Which of 14 crystals that contain antimony has a mean nearest-neighbour distance of 2.20 Å, within 0.03 Å? The search answers this by calculating one candidate at a time with PBEsol in Quantum ESPRESSO. Each candidate appears below with its known mean atomic mass.

| candidate | structure | mean atomic mass (u) |
|---|---|---|
| Mg6BiSb3 | Cm | 72.0 |
| InSb | Pmmn | 118.3 |
| Al3SbAs2 | Cmc2_1 | 58.8 |
| RuSbO3 | R3c | 54.2 |
| KMgSb | P4/nmm | 61.7 |
| SbAs3 | Pm | 86.6 |
| InFe2Sb | P-6m2 | 87.1 |
| AlSb | rock salt | 74.4 |
| Al3SbAs4 | P-43m | 62.8 |
| LiAgSb2 | P4/nmm | 89.6 |
| GaIn2Sb3 | P3m1 | 110.8 |
| In4Sb2AsP | R3m | 101.1 |
| RbSbO3 | cubic perovskite | 51.0 |
| AlIn4Sb5 | I-4m2 | 109.5 |

Among crystals that contain antimony, a higher mean atomic mass mostly goes with a larger mean nearest-neighbour distance. The search uses this to pick candidates. Candidate 1 is AlIn4Sb5, with a mean nearest-neighbour distance of 2.78 Å. The result is too high. So the search turns to a lower mean atomic mass. The choice is Al3SbAs4, at 62.8 u. Its result is 2.51 Å. This result is too high. A crystal with a lower mean atomic mass is therefore next. This is RbSbO3, with a mean atomic mass of 51.0 u. It gives 2.19 Å. The target of 2.20 Å is reached within the tolerance. This crystal is the answer, found after three runs.